The aim is to find which of 15 crystals that contain cadmium has a volume per atom of 11.4 Å³, to within 0.6 Å³. The volume per atom is calculated for one candidate at a time with PBEsol in the unnamed code. The candidates, with their previously known mean atomic masses, are these:

```
candidate     structure  mean atomic mass (u)
ZrInCdNi2          Cmmm                  87.2
Cd4Te3S              Pm                 108.1
CdCuP          P6_3/mmc                  69.0
CaCdSn2P4           I-4                  64.2
Cd5TeSe2S2        I-4m2                  91.2
MgCr4CdSe8        F-43m                  69.7
YCd2BiBr2O4          Pm                  74.7
MgCd2TeO6         Fm-3m                  47.3
MgZn2Cd3O6         P31m                  49.0
ZnBe2CdTeSe3         Cm                  70.0
CdSnO3              R-3                  55.8
InCd2N             R-3m                  88.4
SrCdSi            P-6m2                  76.0
TaGaCd2As4         Pmm2                  96.9
V3CdN             Pm-3m                  55.8
```

Previous results show a tendency, within crystals that contain cadmium, for a higher mean atomic mass to go with a larger volume per atom. This informs the order in which candidates are examined.

First to be calculated is Cd4Te3S, with a volume per atom of 31.6 Å³. The result lies above the target. The next choice, MgZn2Cd3O6, has a lower mean atomic mass of 49.0 u and gives 13.8 Å³. This is too high, so a crystal with a lower mean atomic mass comes next: MgCd2TeO6, whose mean atomic mass is 47.3 u. It gives 11.7 Å³. The result is within tolerance of the target, which identifies this as the crystal sought.